We calculate the Debye temperature of 11 crystals of 5 elements one by one with MACE-MPA-0 in MACE until one lands within 20 K of 230 K.

The following table gives the mean atomic mass of every candidate.

| candidate | structure | mean atomic mass (u) |
|---|---|---|
| YTaNbInO8 | P2 | 50 |
| AlGa2InBi2As2 | Pm | 106 |
| Cs2K3NaTeO2 | P-4m2 | 63 |
| GaCuSiSnO6 | R3 | 38 |
| KSrNbSbO6 | F-43m | 44 |
| Ti3Ag2P6TeO24 | R3 | 29 |
| Li3AlGaInO6 | Cm | 27 |
| BaTiSnPbO6 | Imm2 | 61 |
| Y2Sc4AlInN8 | P-1 | 38 |
| AlGaCu2Te2Se2 | C2 | 80 |
| AlGa2InSb3P | Pm | 85 |

Within crystals of 5 elements, a higher mean atomic mass mostly means a lower Debye temperature, as earlier results show. This trend steers the selection.

1. We start with BaTiSnPbO6, which gives 304 K.
2. The result exceeds the target. We move to a higher mean atomic mass and take AlGaCu2Te2Se2 (80 u), which yields 237 K.

The result lies within the tolerance, so this is the crystal we look for, found after two runs.